Finding the share of Te replaced by S at which Cd4Te3Se (Amm2) reaches the wanted Debye temperature

Using PBEsol in VASP 6.6.1, we search for the share of Te replaced by S at which the Debye temperature of Cd4Te3Se (Amm2) equals 166 K within 2 K. Runs are possible only at 0, 33.3, 66.7 and 100 %.

Run 1 at 33.3 % gives 170 K. Too high. One point gives no direction, so the second run is at 66.7 %, giving 188 K.

The last step moved away from the target. At 0 %, on the other side, the result is 165 K. The result meets the target of 166 K within tolerance, and the search is complete.